## WMo (Cmmm): setting the mean nearest-neighbour distance by means of biaxial strain in the (100) plane

The aim is to find the biaxial strain in the (100) plane at which the mean nearest-neighbour distance of WMo (Cmmm) reaches 2.7324 Å, within 0.0010 Å. This is determined by calculations with LDA in Quantum ESPRESSO 7.5. The set of admissible settings is restricted to 0, +0.8, +1.6 and +2.4 %.

A first calculation is carried out at 0 %. It gives 2.7042 Å. With the value too low, the relation that stretching a crystal usually moves its atoms apart determines the side on which to continue. The run at +1.6 % returns 2.7227 Å. Fitting a straight line to the two most recent runs gives an estimate of about +2.44 %. The nearest setting that can be used is +2.4 %, where the result is 2.7324 Å. The result matches the target within the tolerance, and the workflow stops after three runs.